For Mg4SiSnO8 (F-43m), the task is to tune the biaxial strain in the (001) plane until the minimum direct gap is 5.372 eV, within 0.020 eV. Each setting is calculated with PBE0@PBE in GPAW 26.7.0. The crystal structures were relaxed beforehand with PBE, a different method from the one used for these values. The setup allows runs at -1.5, 0, +1.5 and +3 % only, and nothing in between.

The first run, at 0 %, gives 5.486 eV. That is too high, and one run does not tell us which way to go, so we made a second run at +3 %. It gives 5.233 eV. A linear estimate from the two most recent runs gives about +1.4 %. The nearest available setting is +1.5 %, which yields 5.359 eV. The value is within the tolerance, and we stopped the search at this point, after three runs in total.